At which biaxial strain in the (001) plane does KIr4O8 (I4/m) reach a volume per atom of 11.73 Å³, within 0.04 Å³? I worked this out with PET-OMAD-S calculations in UPET. Runs are possible at -3, -2, -1 and 0 % and at no setting in between.

The first run, at 0 %, gave 12.04 Å³. With the current value too high, and given that stretching a crystal usually gives it more volume, the sensible next step was -2 %. It produced 11.65 Å³. The results at -2 % and 0 % bracket the target, so -1 % came next. That gave 11.85 Å³. Neither of the adjacent settings -2 % and -1 % gets within the tolerance, although 11.73 Å³ lies between what they give. The best of them is -2 %, with 11.65 Å³. By linear interpolation the target would be reached at about -1.6 %, which is not one of the available settings.